This section searches 10 films with (001) faces for one whose ionisation energy equals 4.91 eV, allowing a deviation of 0.10 eV. Each candidate is calculated separately in ABINIT with PBE. For each candidate, the band gap has been determined in previous calculations, as summarised in the table below.

```
candidate     crystal structure                     film  band gap (eV)
CaMgS2(001)                   –  10 Å, Ca at the surface           2.60
BaS(001)              rock salt                   12.9 Å           2.12
HfSi2O6(001)                  –   8 Å, Hf at the surface           1.01
MgO(001)              rock salt                    4.2 Å           3.31
Sc2AlN3(001)             I4/mmm                    6.5 Å           0.79
RbH(001)              rock salt                   12.1 Å           2.75
Si(001)                 diamond         13.7 Å, H-capped           1.04
RbF(001)              rock salt                   17.2 Å           4.85
TaNO(001)                P2_1/c                   10.3 Å           1.88
KF(001)                       –    8 Å, K at the surface           5.14
```

Among films with (001) faces, a larger band gap has generally been found to accompany a higher ionisation energy in earlier results. The selection of candidates is guided accordingly.

The calculation for TaNO(001), taken first, gives 6.92 eV.

The result is above the target, which points to a crystal with a smaller band gap. For Sc2AlN3(001), with a band gap of 0.79 eV, the value obtained is 3.02 eV.

A linear estimate from the last two results puts the target near a band gap of 1.32 eV. The closest remaining candidate is Si(001) (1.04 eV), which yields 4.93 eV.

As this value is within the tolerance of the target, the search is concluded, and this crystal is the one sought.